**Finding the thickness of a film with (110) faces that gives HgTe (zinc blende) a chosen minimum direct gap**

In this part I wanted to find out at which thickness of a film with (110) faces the minimum direct gap of HgTe (zinc blende) reaches 1.22 eV, within 0.03 eV. To answer this I ran calculations with HSE06 in VASP 6.6.1. Before these calculations, I had relaxed the crystal structures with PBE. Runs were possible only at 7.1, 9.4, 11.8 and 14.1 Å, so I had to choose from these values.

At 7.1 Å, where I began, the value came out as 1.32 eV. I began with the extreme setting, but the value it gave was too high. All remaining settings lay on one side of it. With 11.8 Å I obtained 0.89 eV.

One of the runs at 7.1 Å and 11.8 Å was above the target and the other below, so I chose 9.4 Å between them and got 1.24 eV. Because this result is within the tolerance of the target, I did not need any further runs.